The aim is to find the share of Zn replaced by Mg at which Zn (hcp) has a density of 5.803 g/cm³ within 0.300 g/cm³, using MACE-MPA-0 calculations in MACE. Runs are available only at 0, 25, 50, 87.5 and 100 %.

At 0 %, the starting point, the result is 7.148 g/cm³.

The starting run, at the edge of the range, returned a value above the target. This leaves settings on a single side. The run with 50 % follows and yields 4.167 g/cm³.

A straight line through the last two runs reaches the target at about 23 %. The nearest available setting, 25 %, gives 5.685 g/cm³.

The value falls inside the tolerance, and the search ends here.